### Screening crystals that contain lithium by minimum direct gap

Target: minimum direct gap of 3.8 eV ± 0.1 eV among 10 crystals that contain lithium. Candidates are calculated one by one with PBE0 in VASP. The calculations used structures previously relaxed with PBE.

The mean atomic mass is already known for every candidate:

| candidate | structure | mean atomic mass (u) |
|---|---|---|
| LiCuHBr | R3m | 38 |
| Li2PbO2 | C2/c | 51 |
| Li2TaNbO6 | R3 | 38 |
| Li8PbO6 | R-3 | 24 |
| Li8ZrO6 | R-3 | 16 |
| LiNbAgSbO6 | R3 | 43 |
| LiCuIBr | R3m | 69 |
| LiTi2SbS6 | R3 | 42 |
| LiCuBrCl | R3m | 46 |
| LiCuBrF | R3m | 42 |

Among crystals that contain lithium, a higher mean atomic mass has mostly gone with a smaller minimum direct gap in earlier results. The search uses this to pick candidates.

First candidate: Li8PbO6, minimum direct gap 4.6 eV. To bring the value down, LiCuHBr is chosen for its higher mean atomic mass (38 u). Result: 4.5 eV. Too high. LiCuBrCl, whose mean atomic mass is 46 u, is higher in mean atomic mass and gives 3.8 eV. The result is close enough to 3.8 eV, and the search ends with this crystal.